At which pressure does the band gap of LiF (rock salt) come to 11.121 eV, within 0.030 eV? This was answered with r2SCAN calculations in VASP 6.6.1. Runs were possible only at 0, 1.5, 3, 4.5 and 6 GPa.

The search started at 0 GPa, which gave 10.625 eV. An initial value below the target, obtained at the limit of the range, left settings on only one side to try. Next was 3 GPa: 10.971 eV.

A straight line through the last two runs reached the target at about 4.3 GPa. The nearest available setting, 4.5 GPa, gave 11.139 eV. That met the target of 11.121 eV within the tolerance, which closed the search.

The table below records every run from this study in the order it was carried out.

```
pressure (GPa)  band gap (eV)
0                      10.625
3                      10.971
4.5                    11.139
```